# Identifying a crystal with a specified volume per atom among crystals of space group R3m that contain nitrogen

Among 13 crystals of space group R3m that contain nitrogen, we searched for one with a volume per atom of 12.17 Å³ to within 0.40 Å³. Each candidate was calculated in turn with PET-MAD-S 1.6+D3(BJ) as implemented in UPET 0.3.1. For all candidates, the mean atomic mass is known in advance, as listed below.

| candidate | mean atomic mass (u) |
|---|---|
| ScInPN | 51 |
| Al3In2N5 | 38 |
| YSc2InN4 | 44 |
| YInN2 | 58 |
| BaHfN2 | 86 |
| GaIn3N4 | 59 |
| LuAgNF | 79 |
| ScGa2InN4 | 44 |
| BaSiN2 | 48 |
| AlBN2 | 16 |
| Sc4GaN5 | 32 |
| InAlN2 | 42 |
| CaZnIN | 62 |

Earlier results for crystals of space group R3m that contain nitrogen show that those with a higher mean atomic mass mostly have a larger volume per atom. This trend guides the choice of candidates.

1. The first calculation, for InAlN2, gave 12.77 Å³.
2. To lower the result, the next candidate needed a lower mean atomic mass. Al3In2N5, with 38 u, gave 12.28 Å³.

It is therefore the crystal that was looked for. The search required two runs.